The task is to find, among 8 crystals of space group P4/mmm, a crystal whose Debye temperature is 231.9 K to within 20.0 K. Candidates are computed one by one with PET-OMAD-S in UPET.

We already have the mean nearest-neighbour distance for each candidate from previous calculations:

| candidate | mean nearest-neighbour distance (Å) |
|---|---|
| TiTa4Mo5 | 2.7518 |
| ZrTi | 2.9592 |
| Ti5Ru4W | 2.6418 |
| Ta2Al5Cu | 2.6879 |
| ZrTiC2 | 2.2445 |
| CaMg2PN | 2.3125 |
| Al2CoRu | 2.5167 |
| Ti2GaCu | 2.6938 |

Earlier results for crystals of space group P4/mmm show that those with a larger mean nearest-neighbour distance mostly have a lower Debye temperature. This guides the choice of the next candidate.

Our first choice is Al2CoRu. Its Debye temperature is 570.8 K. Too high. The next candidate, ZrTi, has a larger mean nearest-neighbour distance (2.9592 Å) and gives 222.7 K. Since the result lies within the tolerance, this is the crystal sought and no further candidates need checking.